Among 9 crystals of space group C2/m, one with a Young's modulus of 354 GPa, within 10 GPa, is sought. The Young's modulus is calculated for one candidate after another with PET-OMat-S in UPET 0.3.1. The table below lists the volume per atom of the candidates as known from earlier calculations.

| candidate | volume per atom (Å³) |
|---|---|
| Ta2NbAl9 | 16.013 |
| VW3Si8 | 13.498 |
| Ta5VC6 | 10.941 |
| Nb5Te2S2 | 19.472 |
| Cd2Ni3Sn2 | 18.101 |
| CoCu2 | 11.489 |
| Hf2Nb3C2N3 | 11.587 |
| Sn3Se2S | 26.829 |
| Ca2VPtO6 | 11.459 |

The choice is guided by earlier results for crystals of space group C2/m, in which those with a larger volume per atom mostly have a lower Young's modulus. For Cd2Ni3Sn2, taken first, the Young's modulus is found to be 83 GPa. This is too low, so a crystal with a smaller volume per atom is taken next: Ta5VC6, with 10.941 Å³. It gives 431 GPa. A volume per atom of about 12.525 Å³ is estimated for the target by a straight line through the last two points. Hf2Nb3C2N3, with 11.587 Å³, comes nearest and yields 349 GPa. This crystal is therefore the one sought, and the search is ended.